Locating a wanted ionisation energy among films with (001) faces

The task is to find, among 10 films with (001) faces, a crystal whose ionisation energy lies within 0.08 eV of 6.32 eV. Candidates are calculated one after the other with WC in GPAW 26.7.0. The calculations start from structures that had been relaxed beforehand with PBE. Earlier calculations provide the band gap for every candidate, as listed in the table.

```
candidate,crystal structure,film,band gap (eV)
TaAlO4(001),C2/m,18.6 Å,3.77
TeO2(001),P2_12_12_1,17.6 Å,2.94
BiF3(001),Pnma,7.6 Å,4.26
MgTi2O5(001),Cmcm,5.1 Å,2.59
Ti3Se2O4(001),–,"7 Å, Se at the surface",0.54
PbSe(001),rock salt,9.3 Å,0.73
BiS2(001),C2/m,22.0 Å,1.09
Mg3Si3Se2O7(001),–,"7 Å, Se at the surface",0.97
ZnBi2O6(001),P4_2/mnm,5.0 Å,0.36
NbAlO4(001),C2/m,18.7 Å,2.99
```

In earlier results for films with (001) faces, a higher ionisation energy is mostly found together with a larger band gap. This helps in picking the next candidate. Mg3Si3Se2O7(001) is calculated first. Its ionisation energy is 4.93 eV. The result is too low. Turning to a larger band gap, the next candidate is NbAlO4(001) (2.99 eV), which gives 7.00 eV. A straight line through the last two results puts the target at a band gap of about 2.33 eV. Of the candidates left, MgTi2O5(001) comes nearest (2.59 eV), and it gives 6.06 eV. The last two results, joined by a straight line, point to a band gap of about 2.70 eV. Running TeO2(001) (2.94 eV), the nearest remaining, gives 6.97 eV. For reference, the band gap sought lies in the interval from 2.59 eV to 2.94 eV, as follows from the results so far and the rule used to choose candidates. The untried candidates all lie outside this interval. The search therefore closes without a match, and the closest computed value is 6.06 eV, for MgTi2O5(001).